# Searching over the biaxial strain in the (0001) plane for a target in-plane stress in TaMnB4 (R3m)

We look for the biaxial strain in the (0001) plane that brings the in-plane stress of TaMnB4 (R3m) to 10.376 GPa, with a tolerance of 1.000 GPa, using MACE-MPA-0 calculations in MACE. The set of available settings is limited to -2, -1, +1 and +2 %.

A first run at +1 % yields 5.615 GPa. The current value is too low, and more stretching needs more tensile stress. This points towards +2 %, where the result is 10.972 GPa. That is within the tolerance, so the search finishes after two runs.